Using PBEsol in GPAW 26.7.0, we look for the strain along [100] under uniaxial stress at which GaInTeS (Pmn2_1) reaches a uniaxial stress of 1.24 GPa, allowing 0.20 GPa either way. Only a fixed set of settings is available for runs, namely -3, -1.5, +1.5 and +3 %.

Starting at −1.5 %, we get −0.94 GPa. We know that more stretching needs more tensile stress. With the current value too low, that points toward +3 %, which comes out at 1.73 GPa.

From a straight line through the last two points, the target should be at roughly +2.2 %. At +1.5 %, the nearest setting, we get 0.89 GPa. Between the neighbouring settings +1.5 % and +3 %, the result passes 1.24 GPa, but neither run is close enough to count. The best we have is +1.5 %, with 0.89 GPa. If the result changed linearly between the two, the target would be reached at about +2.1 %.